Finding the pressure at which Ru (hcp) reaches a given lattice parameter a

We want to find the pressure that brings the lattice parameter a of Ru (hcp) to 2.694 Å, with a tolerance of 0.001 Å, using revTPSS calculations in VASP. We are restricted to the settings 0, 2, 4 and 8 GPa, and no other runs can be performed.

We begin at 0 GPa and obtain 2.699 Å. At this stage the value is too high. It is known that pressure usually shortens the lattice parameters, and so the setting 2 GPa should bring the value closer to the target. The run gives 2.693 Å.

That is close enough to 2.694 Å to meet the tolerance, and the search is therefore finished. To hit 2.694 Å exactly, interpolation between the runs suggests a setting of about 1.67 GPa.